We look for the share of Bi replaced by Sb that brings the mean nearest-neighbour distance of InBi (P4/nmm) to 3.0427 Å, allowing a tolerance of 0.0060 Å. The calculations use PBEsol in the unnamed code. Since calculations could be done at 0, 25, 50, 75 and 100 % only, the question must be answered among these values.

We begin at 0 % and obtain 3.1161 Å. The first run used a setting at the end of the available range, and its result was too high. Only settings on one side therefore remain, and the next to try is 50 %, which gives 3.0452 Å. That is close enough to 3.0427 Å, and the search stops after two runs.